## A screen of crystals of space group Cc by band gap

The question addressed here is which of 14 crystals of space group Cc reaches a band gap of 1.454 eV, allowing a deviation of 0.200 eV. Candidates were calculated singly with LDA in CP2K 2026.2. All calculations start from structures relaxed with PBEsol. The mean atomic mass is available for all candidates and is tabulated here.

```
candidate    mean atomic mass (u)
Si5GeP8                        33
Si5GeSb8                       85
Cu2GeSe3                       73
TiSiN2O                        24
ScInO3                         42
SiGeN2O                        29
Cu2SnS3                        57
Si5GeN8                        23
In2Ag2GeS6                     65
ScBiO3                         60
SiGeAs2O                       53
GaCuSeS                        61
Sc2Al2GaSb5                    82
GaAlAs2                        62
```

Earlier results for crystals of space group Cc show that those with a higher mean atomic mass mostly have a smaller band gap. This tendency guides the choice of the next candidate.

The value obtained for ScInO3, the starting candidate, is 2.406 eV.

As the result exceeds the target, the search moves to a higher mean atomic mass. The next candidate, Cu2SnS3 (57 u), yields 0.000 eV.

The last two results define a straight line. It reaches the target at a mean atomic mass of about 48 u. Among those left, SiGeAs2O is closest, at 53 u, and gives 0.724 eV.

With three runs completed, the search is closed without a result. The wanted crystal is expected to have a mean atomic mass somewhere between 42 u and 53 u, according to the results and the rule followed throughout, and no untried candidate meets this condition. The closest value was 0.724 eV, found for SiGeAs2O.